Identification of a crystal of prescribed band gap among crystals that contain scandium

Calculations with AM05 in VASP 6.6.1 were performed for one candidate at a time, in order to identify among 14 crystals that contain scandium one whose band gap is 2.8 eV, within 0.1 eV. The following table gives the mean nearest-neighbour distance of the candidates, taken from earlier calculations.

```
candidate     structure  mean nearest-neighbour distance (Å)
ScIn3        Cu3Au type                                3.152
LaScAl2O6        P4/mmm                                1.996
YScV2O8             I-4                                1.822
ScGaN2             R-3m                                2.164
ScBiO3              R3c                                2.103
ScPb2BiO6         Fm-3m                                2.231
ScAl3N4           P-43m                                1.934
ScN           rock salt                                2.236
Sc2CuAg         Heusler                                2.867
ScAuGe     half-Heusler                                2.683
ScB3N4            P-43m                                1.688
ScVO4          I4_1/amd                                1.780
ScGa3N4           P-43m                                1.975
K2NaScF6          Fm-3m                                2.240
```

The selection was guided by earlier results for crystals that contain scandium, in which a larger mean nearest-neighbour distance is mostly accompanied by a smaller band gap.

The calculation for YScV2O8, taken first, gave 2.4 eV. This result is too low, so a candidate with a smaller mean nearest-neighbour distance was taken next: ScB3N4, with a mean nearest-neighbour distance of 1.688 Å. It gave 2.8 eV. The calculation for ScB3N4 gave 2.8 eV, which satisfies the target of 2.8 eV, after two runs in total.